Target: a density of 5.320 g/cm³, within 0.200 g/cm³, among 11 crystals that contain hafnium. Each candidate is calculated separately with CHGNet 0.3.0 in the chgnet package.

For all candidates the mean atomic mass is available in advance, as listed below.

| candidate | mean atomic mass (u) |
|---|---|
| HfCd2 (cubic Laves) | 134 |
| Hf2TiN3 (P-3m1) | 74 |
| Hf4TiN5 (I4/mmm) | 83 |
| ZrHfTi2O8 (C222) | 41 |
| LiHf2BiO6 (I-42m) | 67 |
| HfNbO4 (R-3m) | 56 |
| HfTiCN (R3m) | 63 |
| HfN (rock salt) | 96 |
| SrZrHfSnO6 (R3m) | 57 |
| Ca3Hf3Cd2C2 (P-4m2) | 90 |
| Hf2TiMoO8 (P2) | 52 |

The selection uses a trend seen in earlier results for crystals that contain hafnium: a higher mean atomic mass mostly comes with a higher density.

1. The search begins with HfTiCN, for which the calculated density is 9.473 g/cm³.
2. This is too high, so a crystal with a lower mean atomic mass is next: ZrHfTi2O8, with a mean atomic mass of 41 u. It gives 5.202 g/cm³.

This crystal satisfies the tolerance for the target value 5.320 g/cm³, which ends the search after two runs.